Identification of a crystal with a target mean nearest-neighbour distance among crystals of space group R-3m

The aim was to find which of 13 crystals of space group R-3m has a mean nearest-neighbour distance of 1.9543 Å to within 0.0500 Å. Candidates were calculated one after another with VASP at the r2SCAN level.

The table below summarizes the mean atomic mass of the candidates, which was known prior to the search.

```
candidate   mean atomic mass (u)
Zn4SnS5                    54.05
Al3Ni2                     39.67
RhPb                      155.06
Ir4SiGe                   144.93
Y4Zr3HfO14                 46.90
AgAsSe2                    85.18
AlAuO2                     63.99
SrHfSb2                   127.41
NbIn                      103.86
CdCN2                      38.11
Ca6MgTl                    58.64
YFe3                       64.11
Ba2CaB2O6                  39.30
```

For crystals of space group R-3m, earlier results indicate that the mean nearest-neighbour distance is mostly larger when the mean atomic mass is higher. This relation was applied in selecting the candidates. The calculation for CdCN2, chosen as the first candidate, yielded 1.5173 Å. The result lay below the target. Accordingly, a candidate with a higher mean atomic mass was selected, namely AlAuO2 (63.99 u), which gave 1.9692 Å. This crystal matches the target of 1.9543 Å within the tolerance and was accordingly taken as the result of the search.